Among 11 crystals of space group Cm that contain carbon, one with a density of 3.582 g/cm³ within 0.080 g/cm³ is sought. Candidates are calculated one after another using GFN1-xTB in tblite.

The following table gives the known mean atomic mass of every candidate.

| candidate | mean atomic mass (u) |
|---|---|
| Si4GeSnC6 | 31 |
| SiC3 | 16 |
| Si4GeC5 | 25 |
| Si4SnC5 | 29 |
| Si8GeC3 | 28 |
| Si4PbC5 | 38 |
| SiGe4C5 | 38 |
| Si6Ge4SnC | 49 |
| HfSi4C5 | 35 |
| Si3Ge3SnC | 54 |
| Si4Ge4SnC | 53 |

Among crystals of space group Cm that contain carbon, a higher mean atomic mass has in earlier results mostly gone together with a higher density, and the selection follows this relation.

Calculated first, Si4PbC5 has a density of 5.167 g/cm³. This is too high, so a crystal with a lower mean atomic mass is taken next: SiC3, whose mean atomic mass is 16 u. It gives 3.099 g/cm³. Joining the two latest results by a straight line gives a mean atomic mass of roughly 21 u for the target. Among those left, Si4GeC5 (25 u) is nearest, and its result is 3.550 g/cm³. The result matches the target of 3.582 g/cm³ within the tolerance, so this is the crystal that was looked for.